### Determination of the biaxial strain in the (001) plane required for a target volume per atom in AlBN2 (Pca2_1)

For AlBN2 (Pca2_1), the biaxial strain in the (001) plane required to bring the volume per atom to 7.78 Å³, within 0.03 Å³, was established by a series of TPSS calculations with VASP 6.6.1. Only the settings -3, -1.5, 0, +1.5 and +3 % could be sampled in the calculations.

A value of 7.94 Å³ resulted from the initial run at 0 %. The value obtained so far was too high. Since stretching a crystal usually gives it more volume, the search moved to −1.5 %, which gave 7.79 Å³. The deviation from the target of 7.78 Å³ is smaller than the tolerance, and the search was stopped at this point.